To determine the biaxial strain in the (010) plane at which TaNbP2 (C2) attains an in-plane stress of 3.97 GPa, within 0.40 GPa, a series of PBE calculations was carried out in VASP. Calculations are available only at -1, -0.5, +0.5 and +1 %, so the search is confined to these settings.

Starting at -0.5 %, the calculation gives -1.94 GPa. Because more stretching needs more tensile stress, a result that is too low points to the side of the range where +0.5 % lies, and the run at that setting gave 1.91 GPa. Drawing a straight line through the last two points suggests a setting of about +1.04 %. The calculation at +1 %, the nearest possible value, gives 3.77 GPa. That result falls within the tolerance, which brought the search to an end.